The aim is to find, among 15 crystals of three elements, a crystal whose minimum direct gap is 1.584 eV to within 0.200 eV. Candidates are calculated one after another using rev-vdW-DF2 in VASP. The crystal structures had been relaxed beforehand with PBEsol. The mean atomic mass of each candidate is already known and is listed below.

```
candidate     structure  mean atomic mass (u)
Al2AsP               Cm                 39.96
Al2GaN3          I4/mmm                 27.62
Pb2SeS             R-3m                131.36
TiSiC2             P3m1                 24.99
MgPt3O6            Cmmm                 70.55
ZrSiC2             P3m1                 35.83
MgZnO2             P3m1                 30.42
HfSi2O6            C222                 36.74
KLiTe            P4/nmm                 57.88
ZnSiO3              R-3                 28.29
NbCuO3             R-3c                 40.89
YNbO4              C2/c                 40.97
Si3GeO8            Immm                 23.74
MgPbO3              R3c                 55.90
TiNiSi     half-Heusler                 44.88
```

The selection is guided by a trend seen in earlier results for crystals of three elements: those with a higher mean atomic mass tend to have a smaller minimum direct gap. For the first candidate, ZrSiC2, the minimum direct gap comes out as 1.160 eV. The result is too low, so a crystal with a lower mean atomic mass is taken next: Al2GaN3, with a mean atomic mass of 27.62 u. It gives 3.462 eV. Being too high, the last result points to a higher mean atomic mass. MgZnO2, with 30.42 u, is calculated next and gives 1.649 eV. With this result inside the tolerance, the crystal is identified and the search stops.